### Setting the lattice parameter c of RuO2 (rutile) through the pressure

The question is at which pressure the lattice parameter c of RuO2 (rutile) reaches 3.0682 Å, within 0.0009 Å. I answer it with LDA calculations in Quantum ESPRESSO. I can run the calculations at 0, 3, 6 and 9 GPa and at no other settings.

The first run, at 9 GPa, gives 3.0614 Å. At this point the result is too low, and pressure usually shortens the lattice parameters. That points to 3 GPa, and the run there gives 3.0706 Å.

The target sits between what 3 GPa and 9 GPa give. I run 6 GPa, between them, which gives 3.0659 Å. Although 3.0682 Å falls between the results for the neighbouring settings 3 GPa and 6 GPa, neither of them comes within the tolerance, so the search ends without a match. Of the two, 6 GPa comes closest with 3.0659 Å, and interpolating linearly between them puts the target near 4.5 GPa.

The table below lists all the runs I describe above, in the order I ran them.

| pressure (GPa) | c (Å) |
|---|---|
| 9 | 3.0614 |
| 3 | 3.0706 |
| 6 | 3.0659 |